Matching a required electron affinity within films that contain gallium

Among 8 films that contain gallium, we look for one whose electron affinity equals 4.078 eV within 0.040 eV. VASP 6.6.1 calculates the electron affinity at the HSE06+D3(BJ) level for one candidate at a time. Before these runs, r2SCAN relaxes each crystal structure. Earlier calculations supply the band gap for every candidate. The table collects these values.

```
candidate          crystal structure    film  band gap (eV)
GaIn2SbAs2(010)                 Imm2   6.4 Å           0.78
GaIn2Sb2As(010)                 Imm2  19.9 Å           0.51
Ga3Sb2As(010)                   Imm2  19.0 Å           0.98
Ga4Sb3As(010)                     Cm   6.4 Å           0.61
InGaZnO4(11-20)                  R3m   8.2 Å           3.04
Al2GaIn2P5(11-20)                R3m   4.0 Å           2.79
Ga3In2As4P(11-20)                R3m   8.2 Å           1.77
Ga2InSbAs2(11-20)               P3m1   4.3 Å           2.07
```

For films that contain gallium, earlier results link a larger band gap to a smaller electron affinity in most cases, and the search follows this trend. The first candidate is Ga3In2As4P(11-20), with an electron affinity of 3.644 eV. To raise the value, we pick a crystal with a smaller band gap, GaIn2SbAs2(010) at 0.78 eV. It gives 4.080 eV. That value meets the target, which identifies this crystal and ends the search.